The share of P replaced by As is sought at which Al5InP6 (Cm) has a volume per atom of 22.0 Å³, within 0.1 Å³, using calculations with PBEsol in VASP 6.6.1. Calculations are available only at 0, 33.3, 50, 83.3 and 100 %.

The initial run at 100 % yields 23.7 Å³.

The first run, at the extreme end of the available settings, gives a value above the target, so only the settings on one side remain. The next is 83.3 %, which gives 23.3 Å³.

A linear estimate from the last two runs puts the target near 29 %. The closest setting available is 33.3 %, which gives 22.0 Å³.

This is close enough to the target, and three runs suffice.